The task is to find, among 10 crystals of space group C222, one with a minimum optical phonon frequency of 142 cm⁻¹, to within 4 cm⁻¹. Each candidate is calculated separately with PET-OMat-S in UPET 0.3.1.

The following table collects the bulk modulus of the candidates from earlier calculations.

```
candidate     bulk modulus (GPa)
Hf2CoNi3Si4                177.2
ZrHf2TaSi8                 139.8
W2MoSi6                    207.5
HfV2O6                      11.6
Ga6AsP5                     72.6
NbW2Si6                    201.3
Hf3TaSi8                   146.1
ZnBeCd3Te4Se                41.6
NiPdSn8                     48.5
TaW2Ge6                    159.3
```

To choose among the candidates, we use what earlier results for crystals of space group C222 show: a higher bulk modulus mostly comes with a higher minimum optical phonon frequency.

The search starts with TaW2Ge6, which gives 101 cm⁻¹. Because this is too low, we try W2MoSi6, which has a higher bulk modulus (207.5 GPa), and obtain 142 cm⁻¹. The search ends with this crystal, after two runs.